Out of 14 crystals that contain iron, we want the one with a Debye temperature of 332.32 K, within 10.00 K. Candidates are calculated in turn with PET-OMAD-S, using UPET. We already have the volume per atom for all candidates from earlier calculations. Here they are.

```json
[
  {"candidate": "FeTe2", "structure": "Pnnm", "volume per atom (Å³)": 20.6},
  {"candidate": "FeAs2", "structure": "Pnnm", "volume per atom (Å³)": 14.8},
  {"candidate": "HfFeSi", "structure": "Pnma", "volume per atom (Å³)": 14.1},
  {"candidate": "TaFeSb", "structure": "half-Heusler", "volume per atom (Å³)": 17.0},
  {"candidate": "Ti4Fe2O", "structure": "C2/m", "volume per atom (Å³)": 12.7},
  {"candidate": "Nb2Fe2SbAs", "structure": "P-4m2", "volume per atom (Å³)": 16.1},
  {"candidate": "Sc2Fe", "structure": "I4/mcm", "volume per atom (Å³)": 17.8},
  {"candidate": "Zr2Fe", "structure": "I4/mcm", "volume per atom (Å³)": 17.9},
  {"candidate": "Ti4FeRe3", "structure": "Im-3m", "volume per atom (Å³)": 14.2},
  {"candidate": "FeS2", "structure": "Pnnm", "volume per atom (Å³)": 13.0},
  {"candidate": "FeSe2", "structure": "Pnnm", "volume per atom (Å³)": 15.9},
  {"candidate": "TiFe", "structure": "CsCl type", "volume per atom (Å³)": 12.4},
  {"candidate": "Sr2FeH6", "structure": "Fm-3m", "volume per atom (Å³)": 11.0},
  {"candidate": "NbFeAs", "structure": "half-Heusler", "volume per atom (Å³)": 15.0}
]
```

Earlier results for crystals that contain iron show that those with a larger volume per atom mostly have a lower Debye temperature. We use this to choose the next candidate. We start with FeS2: 695.18 K. Since that is too high, we choose FeTe2, with a larger volume per atom of 20.6 Å³, and obtain 338.81 K. That is close enough to 332.32 K. This crystal is the answer, and the search took two runs.